Calculations with PBE in VASP serve to establish the share of Ga replaced by In at which GaAlSb2 (P-4m2) attains a mean nearest-neighbour distance of 2.7229 Å, within 0.0030 Å. The available runs are restricted to the settings 0, 33.3, 66.7 and 100 %.

The initial run is made at 100 % and gives 2.7512 Å.
Because the initial run was made at the extreme setting and its value was too high, the search could continue in one direction only. At 33.3 % the value is 2.7050 Å.
From the last two runs, a linear estimate puts the target at approximately 59 %. The next run is therefore at 66.7 %, the nearest setting available, and gives 2.7221 Å.
The result agrees with the target of 2.7229 Å within the tolerance, so no further run is needed.